## Finding the biaxial strain in the (0001) plane that gives TiPbCl6 (R3) the wanted minimum direct gap

At which biaxial strain in the (0001) plane does the minimum direct gap of TiPbCl6 (R3) reach 2.053 eV, within 0.006 eV? We answer this with LDA calculations in SIESTA. We relax the crystal structures with rev-vdW-DF2 before these calculations. Only 0, +1, +2 and +3 % are available as settings for the runs.

The first run, at 0 %, gives 1.977 eV. We begin at the edge of the range and get a value that is too low. This leaves one direction open, so we continue with +1 % and obtain 2.009 eV.

From the last two runs, a linear estimate gives about +2.4 %. The nearest setting we can use is +2 %, and it gives 2.035 eV. Fitting a straight line to the last two runs puts the target near +2.7 %. We take +3 %, the closest setting, which yields 2.064 eV. We find no setting that hits 2.053 eV. The results for +2 % and +3 % sit on either side of it, both outside the tolerance. Of the two, +3 % is closer, with 2.064 eV. A straight line through both results crosses 2.053 eV near +2.6 %.